# Searching films with (110) faces that contain nitrogen for a target electron affinity

Among 11 films with (110) faces that contain nitrogen, we look for an electron affinity of 1.0 eV within 0.1 eV, computing each candidate with HSE06@PBE in GPAW. The crystal structures stem from an earlier relaxation with PBEsol. The table below lists the band gap of each candidate from earlier calculations.

| candidate | crystal structure | film | band gap (eV) |
|---|---|---|---|
| NaSi2N3(110) | Cmc2_1 | 14.3 Å | 4.33 |
| Al5B2N7(110) | – | 11 Å, B at the surface | 2.55 |
| Li4PC2N3(110) | Amm2 | 6.0 Å | 3.75 |
| Si4SbN3O2(110) | – | 9 Å, Sb at the surface | 1.20 |
| MgSiN2(110) | – | 10 Å, Mg at the surface | 3.95 |
| Mg2Si3GeN6(110) | – | 10 Å, Ge at the surface | 3.17 |
| YN(110) | rock salt | 6.9 Å | 1.89 |
| GaIn2N3(110) | – | 11 Å, Ga at the surface | 0.93 |
| GaN(110) | zinc blende | 8.1 Å | 2.75 |
| Mg2HgSi3N6(110) | – | 10 Å, Hg at the surface | 3.36 |
| LiZnN(110) | half-Heusler | 6.9 Å | 1.54 |

Among films with (110) faces that contain nitrogen, a larger band gap has mostly gone together with a smaller electron affinity in earlier results, and the search makes use of this. The first candidate is GaIn2N3(110), and its electron affinity comes out as 5.3 eV. Too high. Next comes NaSi2N3(110), with a larger band gap of 4.33 eV. We obtain 1.0 eV. This crystal matches the target of 1.0 eV, and the search stops after two runs.